This section asks which thickness of a film with (11-20) faces gives NbN (WC type) a mean nearest-neighbour distance of 2.14 Å, within 0.01 Å. Each run is a PET-OMAD-S calculation in UPET 0.3.1. Runs are only possible at the following settings: 4.4, 5.9, 7.4 and 8.8 Å.

Our first run is at 4.4 Å and gives 2.08 Å. Next came 5.9 Å, which gave 2.10 Å. It was chosen because the first run, made at the outermost setting, had produced a value that was too low, leaving only the settings on one side. Going the right way, but not yet far enough, we take the next run at 7.4 Å and obtain 2.12 Å. We are heading in the right direction but are not there yet. A run at 8.8 Å, further along, gives 2.14 Å. With the result inside the tolerance around the target of 2.14 Å, the search is complete.

For reference, every run described above is collected in the following table, in the order it was carried out.

| thickness (Å) | mean nearest-neighbour distance (Å) |
|---|---|
| 4.4 | 2.08 |
| 5.9 | 2.10 |
| 7.4 | 2.12 |
| 8.8 | 2.14 |